Si2GeP4 (P2_1/m): biaxial strain in the (100) plane needed for a given volume per atom

At which biaxial strain in the (100) plane does Si2GeP4 (P2_1/m) have a volume per atom of 22.86 Å³? Tolerance 0.06 Å³. Runs use PET-OMat-S in UPET 0.3.1. Settings are limited to -2.4, -1.2, 0, +1.2 and +2.4 %. Other values cannot be run.

At 0 % the value is 22.56 Å³.

The result is too low. From physics, stretching a crystal usually gives it more volume. So the search goes to +1.2 %. It gives 22.82 Å³.

This meets the target of 22.86 Å³. Done after two runs.